At which strain along [1-100] under uniaxial stress does the volume per atom of Sn3Se4S2 (P3m1) reach 24.62 Å³, within 0.01 Å³? We answer this with PBE+D3(BJ) calculations in VASP. Runs can be performed at -0.75, 0, +0.75 and +1.5 %, but not at any intermediate setting.

We start at -0.75 %, which gives 24.48 Å³. The value we have is too low, and stretching a crystal usually gives it more volume. This places the next run at 0 %, which returns 24.55 Å³.

Fitting a straight line to the last two runs gives about +0.75 %. Running at +0.75 %, the nearest setting, yields 24.62 Å³. That result meets the target of 24.62 Å³ within the tolerance, and we stop after three runs.